### The biaxial strain in the (001) plane at which ZnS (rock salt) reaches a desired density

We look for the biaxial strain in the (001) plane that brings the density of ZnS (rock salt) to 5.030 g/cm³, within 0.007 g/cm³, using r2SCAN calculations in VASP. We can compute the crystal only at -2.4, -1.6, -0.8 and 0 %.

The first run, at 0 %, gives 4.985 g/cm³. The current value is too low. It is known that stretching a crystal usually lowers its density, so the search shifts to −0.8 % and finds 5.028 g/cm³. That is within the tolerance, so the search stops here.